Searching crystals that contain germanium for a target density

The goal is a crystal with a density of 5.88 g/cm³, within 0.20 g/cm³. The candidates are 10 crystals that contain germanium. We compute them one after another with PBEsol in the unnamed code. The following table gives the known mean atomic mass for all candidates.

```
candidate    structure  mean atomic mass (u)
Si8GeSn             P1                  41.6
Al2Co9Ge        P4/mmm                  54.7
Mn3Co2PtGe6       Cmmm                  76.1
Na6WGeO8            P2                  32.7
Ni6Pd2Si3Ge         Pm                  60.2
Zn3SiGe2P6          C2                  46.3
TiVSiGe           Cmm2                  49.9
Ge4TeSe3           R3m                  81.9
TaRuGe           P-6m2                 118.2
SiGe2Sn             Pm                  73.0
```

In earlier results for crystals that contain germanium, a higher mean atomic mass usually accompanies a higher density. Candidates are chosen with this in mind.

We start with SiGe2Sn, which gives 4.91 g/cm³. The result is too low. We therefore pick a crystal with a higher mean atomic mass: Ge4TeSe3, at 81.9 u. It gives 5.88 g/cm³. The search is complete after two runs, as this crystal meets the target within the tolerance.